The target is a transverse strain of 0.188 % ± 0.020 % for HfTiI8 (P2). The required strain along [100] under uniaxial stress is found from PBE+D3(BJ) runs in VASP. The accessible settings are restricted to -1, -0.5, +0.5 and +1 %.

At -1 %, the result is 0.231 %.
The current value is too high, and a crystal that is stretched in one direction usually shrinks across it. The search therefore moves to -0.5 %, with 0.113 %.
Between the adjacent settings -1 % and -0.5 %, the result crosses the target of 0.188 % without either falling within tolerance. -1 % is closest, with 0.231 %. Linear interpolation gives about -0.82 %.